**Candidates from crystals that contain vanadium with a prescribed formation energy**

We sought, among 13 crystals that contain vanadium, a crystal with a formation energy of -0.109 eV/atom, within 0.020 eV/atom. The formation energy was calculated for one candidate at a time with rSCAN in GPAW.

Each candidate's mean nearest-neighbour distance is already known from earlier calculations, and the values are tabulated as follows.

| candidate | structure | mean nearest-neighbour distance (Å) |
|---|---|---|
| VRe | CsCl type | 2.62 |
| VWGe4 | Pmc2_1 | 2.57 |
| VMo | CsCl type | 2.65 |
| V2GeC | R3m | 2.17 |
| VCr | CsCl type | 2.51 |
| V2GeC | P6_3/mmc | 2.18 |
| VMoGe4 | Pmc2_1 | 2.57 |
| VC | rock salt | 2.07 |
| VGa2 | P6_422 | 2.56 |
| VSi2 | I4/mmm | 2.55 |
| VW2N3 | P-6m2 | 2.14 |
| Ta2VN3 | P-6m2 | 2.16 |
| VNiSi | half-Heusler | 2.36 |

For crystals that contain vanadium, earlier calculations indicate that the formation energy is mostly higher where the mean nearest-neighbour distance is larger. This relation informed the order in which candidates were examined. We began with V2GeC (R3m), obtaining a formation energy of -0.531 eV/atom. As the result falls short of the target, we turned to VNiSi, whose mean nearest-neighbour distance is larger (2.36 Å). The calculated value is -0.373 eV/atom. The result is under the target, so we moved to VCr, a crystal with a larger mean nearest-neighbour distance (2.51 Å). Its value is 0.054 eV/atom. The search ended without success. Judging from the values already computed and from the rule by which candidates were chosen, a suitable crystal would have its mean nearest-neighbour distance in the range 2.36 Å to 2.51 Å. No remaining candidate meets this condition. Of those calculated, VCr came closest, at 0.054 eV/atom.